## Search among crystals of space group Pmn2_1 for a target mean nearest-neighbour distance

Calculations with PBE in GPAW are made for one candidate at a time to find which of 15 crystals of space group Pmn2_1 has a mean nearest-neighbour distance of 2.01 Å to within 0.03 Å.

For guidance, the mean atomic mass of each candidate is known and tabulated here.

| candidate | mean atomic mass (u) |
|---|---|
| TiNiSiGe | 51.82 |
| CoCuSn2 | 89.97 |
| IrTeSe | 132.93 |
| GaAlN2 | 31.18 |
| Hf2SiPb | 148.07 |
| NiRuSi2 | 53.98 |
| CoAuSi2 | 78.02 |
| NbCo2MoSi2 | 60.48 |
| ScVSi2 | 38.02 |
| MgZnO2 | 30.42 |
| HfCo2MoSi2 | 74.75 |
| SiGe2 | 57.78 |
| PdRuSi2 | 65.91 |
| CoNiSi2 | 43.45 |
| TiCo2MoSi2 | 52.98 |

Among crystals of space group Pmn2_1, a higher mean atomic mass has mostly gone with a larger mean nearest-neighbour distance in earlier results, and the search uses this to choose the next candidate.

IrTeSe is calculated first and gives 2.58 Å.

Above target. The next candidate, ScVSi2, has a lower mean atomic mass of 38.02 u and returns 2.49 Å.

Since the result is above target, MgZnO2 is chosen for its lower mean atomic mass of 30.42 u. It gives 1.99 Å.

This crystal meets the target, and no further candidates need to be checked.